Matching a target ionisation energy within a set of films with (100) faces

We searched 14 films with (100) faces for an ionisation energy of 5.871 eV (within 0.100 eV). The ionisation energy of each candidate was computed in turn with PBEsol in the unnamed code. The following table collects the band gap for each candidate, as obtained in earlier calculations.

| candidate | crystal structure | film | band gap (eV) |
|---|---|---|---|
| GeO2(100) | rutile | 11.1 Å | 2.1 |
| Sr2TiO4(100) | I4/mmm | 7.7 Å | 2.4 |
| ZnCd2S3(100) | C2 | 18.0 Å | 1.5 |
| MgZn2Te3(100) | Imm2 | 6.5 Å | 1.7 |
| NaLiAl2Se4(100) | C222_1 | 9.1 Å | 1.2 |
| ZrO2(100) | P4_2/nmc | 10.8 Å | 3.5 |
| LiGeBO4(100) | I-4 | 9.0 Å | 3.4 |
| InTlS2(100) | I4/mcm | 3.9 Å | 1.5 |
| GaInSb2(100) | Pmn2_1 | 8.9 Å | 0.6 |
| CsRbO2(100) | Imm2 | 4.2 Å | 1.1 |
| AlIn2BN4(100) | I-4 | 11.4 Å | 0.4 |
| GeSn4Te5(100) | I4 | 4.9 Å | 0.2 |
| Sc4AlN5(100) | I4/m | 13.9 Å | 0.4 |
| InAg2BS4(100) | I-4 | 5.5 Å | 0.8 |

Earlier work on films with (100) faces shows that their band gap and ionisation energy mostly rise together: a larger band gap tends to mean a higher ionisation energy. This informs our choice. We begin with CsRbO2(100), whose ionisation energy comes out at 1.967 eV. The value lies below the target, so we move to ZrO2(100), whose larger band gap of 3.5 eV should help. It gives 5.817 eV. The result falls within the tolerance, so this is the crystal the search was after.